A survey of crystals of four elements for a chosen effective hole mass

The aim is to identify one of 13 crystals of four elements with an effective hole mass of 0.492 mₑ, accurate to 0.080 mₑ, and LDA calculations in VASP 6.6.1 are carried out candidate by candidate. As a starting point, the minimum direct gap of every candidate is available from earlier calculations, and these values are given in the following table.

```
candidate   structure  minimum direct gap (eV)
YSc3InN5           Cm                     1.23
Si4GePbN8         R3m                     1.10
AlGaSbP            Pm                     0.42
Y6AlGaN8         C2/m                     0.70
NaLiNb2O6          R3                     3.07
Mg4TeSe2S        Amm2                     1.63
ZnAlBS4           I-4                     2.97
La2ScAlO6       P-6m2                     3.31
Ca2ScTaO6      P4/mmm                     1.87
ScInCdO4          R3m                     1.34
ZnIn2Se2S2       Cmm2                     0.95
Al3SbAsP         Imm2                     1.10
AlGa2In3P6         Cm                     1.04
```

Since earlier results for crystals of four elements show that those with a larger minimum direct gap mostly have a larger effective hole mass, the minimum direct gap of each candidate offered a guide to where its effective hole mass would lie.

Calculated first, Si4GePbN8 has an effective hole mass of 0.941 mₑ.

Because the last value is too high, AlGaSbP is chosen next for its smaller minimum direct gap of 0.42 eV, yielding 0.288 mₑ.

Drawing a straight line through the two most recent results places the target at a minimum direct gap of roughly 0.63 eV, which leads to Y6AlGaN8 (0.70 eV) and a result of 0.465 mₑ.

This crystal is therefore the one that was sought, and the search ended there.